### Finding the biaxial strain in the (001) plane that gives Ga2SbAs (Pmm2) the right volume per atom

At what biaxial strain in the (001) plane does Ga2SbAs (Pmm2) arrive at a volume per atom of 26.405 Å³, give or take 0.020 Å³? The search below answers this with CHGNet 0.3.0 calculations in the chgnet package. Because runs can only be performed at -2, -1, 0, +1 and +2 %, the question comes down to choosing among these settings.

To begin with, a run at 0 % gives 26.644 Å³. It is known that stretching a crystal usually gives it more volume. Since the value found so far is too high, the search shifts accordingly to −1 %, where the result is 26.515 Å³. A straight line through the last two runs reaches the target at about −1.9 %. The nearest available setting is −2 %, which gives 26.404 Å³. The result sits close enough to the target to count as a hit, and the search finishes after three runs.